## Finding among films that contain tin a crystal with a target surface energy

Out of 11 films that contain tin, the aim was to find one with a surface energy of 0.34 J/m², allowing 0.04 J/m². Candidates were calculated one after another with SevenNet-l3i5 in SevenNet. Before the search, we gathered the mean nearest-neighbour distance of each candidate from earlier calculations:

| candidate | crystal structure | film | mean nearest-neighbour distance (Å) |
|---|---|---|---|
| SnPbTe2(11-20) | R-3m | 6.9 Å | 3.074 |
| PbSnS2(110) | P4/mmm | 5.9 Å | 2.633 |
| CuAu3Sn4(100) | C2/m | 16.1 Å | 2.719 |
| ThCo2Sn2(100) | P4/nmm | 8.8 Å | 2.551 |
| CoRu2Sn(110) | Heusler | 4.4 Å | 2.612 |
| Sn4PbSe5(110) | I4/mmm | 6.0 Å | 2.747 |
| Mg2Sn(111) | antifluorite | 15.6 Å | 2.916 |
| Cd2SiSnP4(100) | I-4 | 8.6 Å | 2.375 |
| Cd2SnO4(010) | Pbam | 10.0 Å | 2.131 |
| SnSe(110) | rock salt | 10.5 Å | 2.903 |
| Sr2HfSnO6(100) | I4/m | 11.4 Å | 2.140 |

Among films that contain tin, earlier results showed that the surface energy was mostly lower where the mean nearest-neighbour distance was larger. The search followed this trend.

A first run was made for Sr2HfSnO6(100), giving 1.11 J/m².

The last value exceeded the target, so CuAu3Sn4(100), with its larger mean nearest-neighbour distance of 2.719 Å, was calculated next, giving 0.57 J/m².

According to a straight line through the two latest points, the target corresponded to a mean nearest-neighbour distance near 2.966 Å. We chose Mg2Sn(111), whose mean nearest-neighbour distance of 2.916 Å came closest, and obtained 0.36 J/m².

This crystal met the target within the tolerance, and the search ended after three runs.